### Finding the pressure that gives WMoTe4 (Cm) a chosen lattice parameter c

The question is which pressure gives WMoTe4 (Cm) a lattice parameter c of 5.99 Å, with a tolerance of 0.01 Å. Runs with PET-OMat-S+D3(BJ) in UPET 0.3.1 settle it. We can run the calculation only at 0, 1, 2, 3 and 4 GPa.

At 2 GPa, the starting point, the calculation yields 6.02 Å. So far the value is too high. Given that pressure usually shortens the lattice parameters, the search turns to 4 GPa, where the calculation yields 5.97 Å. From a linear estimate through the last two points, the target lies at about 3.2 GPa. At 3 GPa, the closest available setting, the calculation gives 5.99 Å. With this value inside the tolerance, the search stops. It takes three runs in all.